The task in this entry is to find the biaxial strain in the (100) plane at which the mean nearest-neighbour distance of ZrTiO4 (Cmmm) comes to 1.972 Å, with a tolerance of 0.001 Å. I use LDA in CP2K 2026.2. The available settings are limited to -1.6, -0.8, 0, +0.8 and +1.6 %. No other settings can be run.

Beginning with +1.6 %, I get 1.976 Å. The value so far is too high. Since stretching a crystal usually moves its atoms apart, I move to 0 %, which gives 1.968 Å. A straight line through the last two runs reaches the target at about +0.80 %. The nearest setting available is +0.8 %, which gives 1.972 Å. With 1.972 Å at +0.8 %, the target of 1.972 Å is met. The search took three runs.